Finding the biaxial strain in the (0001) plane at which CoNiRu (P3m1) reaches a target density

The question is at which biaxial strain in the (0001) plane the density of CoNiRu (P3m1) reaches 9.91 g/cm³, within 0.02 g/cm³. This can be answered with calculations using PET-OMat-S in UPET. Runs can be set up at 0, +1, +2 and +3 %, but not at any setting other than these.

At 0 % the result is 10.07 g/cm³. Here it helps to recall that stretching a crystal usually lowers its density. The value is currently too high, so the next run uses +2 % and gives 9.78 g/cm³. Drawing a straight line through the last two points puts the target near +1.1 %. I used +1 %, the closest available setting, and got 9.92 g/cm³. That is within tolerance of the target, so the search stops here.